# A target electronic permittivity among crystals that contain gallium

Candidates: 14 crystals that contain gallium. Target electronic permittivity: 3.666, within 0.300. Method: LDA in the unnamed code, one candidate at a time. The table lists the minimum direct gap for each candidate. The values come from earlier calculations.

```
candidate    structure  minimum direct gap (eV)
AlGaO3             R3c                    4.319
GaAgO2        P6_3/mmc                    2.060
Ga2BP3              Cc                    1.374
Al2GaInN4          I-4                    2.259
GaP        zinc blende                    1.882
GaAlN2           P-4m2                    3.055
LiGaO2        P6_3/mmc                    3.064
GaCuO2            R-3m                    1.913
GaCuO2        P6_3/mmc                    1.911
GaInO3        P6_3/mmc                    2.007
GaAlP2           P-4m2                    1.494
Al2GaP3           P3m1                    2.035
Y2ScGaN4          R-3m                    1.287
Sc3GaInN5          R3m                    1.627
```

For crystals that contain gallium, minimum direct gap and electronic permittivity tend to move in opposite directions. Earlier results show a larger minimum direct gap mostly paired with a lower electronic permittivity. This steers the choice.

The opening candidate, Sc3GaInN5, yields 9.363. Too high. LiGaO2, with a larger minimum direct gap of 3.064 eV, comes next. It yields 3.562. This is the crystal sought. The search ends.